Which biaxial strain in the (0001) plane gives ScAlGaInO6 (R3) the in-plane stress we want

So for ScAlGaInO6 (R3), we're looking for the biaxial strain in the (0001) plane where the in-plane stress comes out at 6.0 GPa, within 1.0 GPa. The runs are MACE-MPA-0, done in MACE 0.3.16. We can't pick any setting we like. We can run at -3, -1.5, +1.5 and +3 %, and only there.

First run: -1.5 %. Result: -5.9 GPa.
So far the value is too low. We know that more stretching needs more tensile stress. So the next setting is +1.5 %. It gives 5.4 GPa.
This one is within the tolerance. So we are finished. It took two runs.